## Screening crystals that contain strontium by Debye temperature

Which of 9 crystals that contain strontium has a Debye temperature of 474.09 K, to within 10.00 K? The Debye temperature is calculated with PET-OMat-S in UPET 0.3.1, one candidate at a time. Below are the candidates and their already known mean atomic mass.

| candidate | mean atomic mass (u) |
|---|---|
| Sr3GaN3 (P6_3/m) | 53.51 |
| SrMg2AsP (P3m1) | 48.43 |
| SrCaLiPt (Cm) | 82.43 |
| SrZnO2 (P4/mmm) | 46.25 |
| Sr2SbCl (P3m1) | 83.11 |
| SrB6 (Pm-3m) | 21.78 |
| SrYbMg4Sb4 (P2/m) | 84.49 |
| SrEuMg4Sb4 (P2/m) | 82.38 |
| SrRuNO2 (P4/mmm) | 46.94 |

Earlier results for crystals that contain strontium show that those with a higher mean atomic mass mostly have a lower Debye temperature. This guides the choice here, though the rule is drawn from crystals that contain strontium only. First candidate: SrMg2AsP. It gives 379.98 K. That is too low, so next comes a crystal with a lower mean atomic mass: SrZnO2, at 46.25 u. It gives 414.13 K. Below the target, so the search moves to a lower mean atomic mass. SrB6, with 21.78 u, gives 866.59 K. The search has come to an end with no match for 474.09 K. Judging by the results and the rule behind the search, the mean atomic mass ought to be between 21.78 u and 46.25 u. None of the untried candidates sits in that band. Of those tried, SrZnO2 was nearest, with 414.13 K.